This entry searches for the thickness of a film with (100) faces at which the work function of WO2 (rutile) is 5.95 eV, allowing 0.01 eV. r2SCAN calculations in the unnamed plane-wave code supply the values. The setup allows runs at 5, 7.5, 10 and 12.5 Å, with no settings in between or beyond these.

Starting at 7.5 Å, the calculation gives 6.11 eV.

This is above the target. To see how the value responds, I run at 10 Å as well and get 5.95 eV.

The target of 5.95 eV is now met within the tolerance, so the search ends after two runs.